### Finding the share of In replaced by Al that gives In8Sb3As2P3 (Pm) a chosen mean nearest-neighbour distance

This search uses PBEsol in VASP to find the share of In replaced by Al at which In8Sb3As2P3 (Pm) reaches a mean nearest-neighbour distance of 2.481 Å within 0.009 Å. The calculations can only be run at the following settings: 0, 12.5, 62.5, 87.5 and 100 %.

We begin at 0 % and obtain 2.612 Å.

With the starting setting at one extreme and its result too high, the remaining options all lay in one direction. Following that direction, 12.5 % was run next and gave 2.564 Å.

That was a step the right way, yet too small. The next run is further on, at 62.5 %, and it yields 2.483 Å.

That is close enough to the target of 2.481 Å, and no further runs were needed. In total the search took three runs.